Calculations with r2SCAN in GPAW 26.7.0 are used to find the pressure at which BaAl4 (I4/mmm) has a volume per atom of 22.6 Å³. A deviation of up to 0.1 Å³ is accepted. Runs can only be done at 0, 2, 4 and 8 GPa.

The first run, at 0 GPa, gives 23.7 Å³.

So far the result is too high. It is known that pressure lowers the volume per atom. This points to 4 GPa as the next setting, which gives 22.2 Å³.

A straight line through the last two runs reaches the target at about 2.9 GPa. The nearest available setting is 2 GPa, which gives 22.9 Å³.

No available setting meets the target. The neighbouring settings 2 GPa and 4 GPa give results on either side of 22.6 Å³, but both miss the tolerance. Closest is 2 GPa, at 22.9 Å³. Linear interpolation puts the target at about 2.9 GPa.

The table below lists every run described above, in the order in which it was made.

| pressure (GPa) | volume per atom (Å³) |
|---|---|
| 0 | 23.7 |
| 4 | 22.2 |
| 2 | 22.9 |